The target was a volume per atom of 25.315 Å³, with a tolerance of 0.900 Å³, and the candidates were 13 crystals that contain lead. Each run used SevenNet-0 in SevenNet 0.13.0 and covered a single candidate.

We already had the mean atomic mass for all candidates, as shown in the table.

```json
[
  {"candidate": "BaPb3HF7", "structure": "Amm2", "mean atomic mass (u)": 74.41},
  {"candidate": "ZrRuPb2O6", "structure": "I4/m", "mean atomic mass (u)": 70.27},
  {"candidate": "CsNaPb2F6", "structure": "R3", "mean atomic mass (u)": 68.43},
  {"candidate": "Si3Ge4Pb", "structure": "Amm2", "mean atomic mass (u)": 72.75},
  {"candidate": "Ca2PbF6", "structure": "P-3m1", "mean atomic mass (u)": 44.59},
  {"candidate": "Co3PbC", "structure": "Pm-3m", "mean atomic mass (u)": 79.20},
  {"candidate": "Co2Pb3", "structure": "P-4c2", "mean atomic mass (u)": 147.89},
  {"candidate": "GePb3Te4", "structure": "P4/mmm", "mean atomic mass (u)": 150.58},
  {"candidate": "Cs2PbO3", "structure": "Cmc2_1", "mean atomic mass (u)": 86.84},
  {"candidate": "Si7PbC8", "structure": "P3m1", "mean atomic mass (u)": 31.24},
  {"candidate": "MnPbSe2", "structure": "I4_1/amd", "mean atomic mass (u)": 105.02},
  {"candidate": "ZnPbTeSe", "structure": "R3m", "mean atomic mass (u)": 119.79},
  {"candidate": "Sr3PbO4", "structure": "Pm-3m", "mean atomic mass (u)": 66.76}
]
```

Among crystals that contain lead, earlier results showed that the volume per atom was mostly larger where the mean atomic mass was higher. The search followed this trend. The search started with ZrRuPb2O6. Its volume per atom was 13.550 Å³. The last value fell short of the target, so ZnPbTeSe, with its higher mean atomic mass of 119.79 u, was calculated next, giving 34.067 Å³. Treating the last two results as lying on a straight line suggested a mean atomic mass of about 98.67 u, so MnPbSe2, with 105.02 u, was calculated next, yielding 24.741 Å³. The result was within the tolerance of the target, which identified this crystal as the one sought.